NaSbTeS (Pmm2): matching a target lattice parameter a by adjusting the pressure

We want to find the pressure that brings the lattice parameter a of NaSbTeS (Pmm2) to 4.220 Å, give or take 0.010 Å, using PBE in the unnamed plane-wave code. Runs can be done at 0, 2, 4 and 6 GPa, but not at any setting in between or beyond.

The first run, at 6 GPa, gives 4.152 Å.

So far the value is too low. Since pressure usually shortens the lattice parameters, the next setting to try is 4 GPa, which gives 4.189 Å.

A linear estimate from the last two runs points to about 2.3 GPa. We use 2 GPa, the nearest setting we can run, and obtain 4.239 Å.

No setting hits the target. The target of 4.220 Å lies between the results for 2 GPa and 4 GPa, which are neighbouring settings, but neither is close enough. The nearest is 2 GPa with 4.239 Å. A straight line between the two results reaches the target at about 2.8 GPa.